This section follows a search among 12 crystals of four elements for a band gap of 4.507 eV, within 0.100 eV, in which the candidates are calculated one at a time with PBEsol in SIESTA 5.4.2. The mean nearest-neighbour distance of each candidate is already known from earlier calculations and is listed in the following table.

| candidate | structure | mean nearest-neighbour distance (Å) |
|---|---|---|
| CaMoSnO6 | P312 | 2.00 |
| Ta2SbAsO8 | P1 | 1.93 |
| Li4H3BrO3 | P2_1/m | 1.47 |
| PtGe4Te2Se3 | R3m | 2.79 |
| Rb2IBrO6 | Cm | 2.03 |
| ZnCdNiO3 | Imm2 | 1.99 |
| ZnCdPF | P-6m2 | 2.37 |
| ZnIn4CdO8 | F-43m | 2.14 |
| Pb4Bi2PN | Amm2 | 2.80 |
| Ba2ZrTiO6 | Pmm2 | 2.14 |
| Al3SbAsP | P3m1 | 2.46 |
| InAgAuSn | P3m1 | 2.81 |

Earlier results for crystals of four elements show that those with a larger mean nearest-neighbour distance mostly have a smaller band gap. This guides the choice among the candidates.

For the first candidate, Rb2IBrO6, the band gap is found to be 1.896 eV.

This is too low, so a crystal with a smaller mean nearest-neighbour distance comes next: Li4H3BrO3, whose mean nearest-neighbour distance is 1.47 Å. It gives 4.543 eV.

Li4H3BrO3 meets the target with 4.543 eV, after two runs in all.